**Pressure and the volume per atom of La2HfPbO6 (R-3)**

The task is to find the pressure that brings the volume per atom of La2HfPbO6 (R-3) to 16.175 Å³. A deviation of up to 0.060 Å³ is accepted. We use PBE in VASP. We can compute results at 0, 2, 4 and 8 GPa, and at no other setting.

First, a run at 0 GPa. It gives 16.561 Å³. The current result is too high. Because pressure lowers the volume per atom, the search turned to 4 GPa, which gave 15.861 Å³. A linear estimate from the last two runs points to about 2.2 GPa. We run the closest setting, 2 GPa, and get 16.195 Å³. The result lies within the tolerance. No further runs are needed.